For Ge3Sn3N8 (Imm2), the aim was to find the share of Ge replaced by Si at which the band gap reaches 2.4 eV, to within 0.1 eV. The calculations were made with evGW0@r2SCAN in VASP. The structures were not relaxed in these calculations but had been relaxed with HSE06 before. As it stands, we can compute results at 0, 33.3, 66.7 and 100 % and at no other settings.

At 0 %, the first calculation gave 1.8 eV. 33.3 % was tried next, because the first run, made at the end of the range of settings, gave a value that was too low and left candidates on one side only. It gave 2.0 eV. A linear estimate from the last two runs places the target at about 100 %. I ran the nearest available setting, 100 %, and obtained 2.8 eV. Drawing a straight line through the last two results, one arrives at about 67 %. The closest setting available is 66.7 %, and it gave 2.4 eV. As this is within the tolerance, no further runs were needed. The search took four runs in total.